# Screening crystals that contain indium for a target Debye temperature

Among 10 crystals that contain indium, a crystal with a Debye temperature of 177 K, within 5 K, was sought. Candidates were calculated one after another using PBEsol in VASP. Values of mean atomic mass, available in advance for all candidates, are listed here.

```
candidate     structure  mean atomic mass (u)
TmInAg2         Heusler                 124.9
In2CdSnAs2P2       Fmm2                  84.1
InAuPd2            P3m1                 131.2
AlIn2AsP2         I-4m2                  65.6
Al2In2SbAs3        Amm2                  78.8
In3SbAs2           Imm2                 102.7
In2BiAs           I-42d                 128.4
In5Sb3P2            R3m                 100.1
AlIn2P3           I-4m2                  58.3
ScInW2O8          P-3m1                  54.6
```

For crystals that contain indium, earlier results indicated that Debye temperature mostly fell as mean atomic mass rose, with a higher mean atomic mass giving a lower Debye temperature. Candidates were chosen accordingly.

Starting with Al2In2SbAs3, the result was 273 K. To bring the value down toward the target, In2BiAs was taken next for its higher mean atomic mass of 128.4 u. The result was 180 K. Its result lay close enough to the target of 177 K, so this was the crystal that was looked for.